The question addressed here is which of 14 crystals that contain nickel has a Fermi velocity of 2.53 ×10⁵ m/s, within 0.20 ×10⁵ m/s. The Fermi velocity is calculated for one candidate at a time with LDA in VASP.

For each candidate the volume per atom is known from prior calculations, as set out below.

| candidate | structure | volume per atom (Å³) |
|---|---|---|
| Ni2AuSn | F-43m | 14.197 |
| NiSiC | half-Heusler | 10.221 |
| ZnNiPt2 | C2/m | 13.270 |
| MnFeNi | P3m1 | 9.911 |
| NiAgRu2 | P4/mmm | 13.114 |
| ZnGaNiBi | P3m1 | 17.809 |
| Co2NiCu | Cm | 10.250 |
| NiW | P4/mmm | 12.655 |
| TiAl2Ni | P4/mmm | 13.345 |
| NiGeAs | half-Heusler | 15.414 |
| Co2Ni | CdI2 type | 10.037 |
| CdNiO2 | P3m1 | 12.766 |
| CoNiCuIr | P3m1 | 11.634 |
| NiIr2 | CdI2 type | 12.858 |

Among crystals that contain nickel, previous calculations indicate that a larger volume per atom generally accompanies a higher Fermi velocity. The search is directed accordingly.

The initial candidate, NiIr2, gives a value of 3.99 ×10⁵ m/s.

As the result is too high, CoNiCuIr is chosen next, its volume per atom of 11.634 Å³ being smaller. It produces 2.48 ×10⁵ m/s.

This crystal is therefore the one sought, and the search concludes.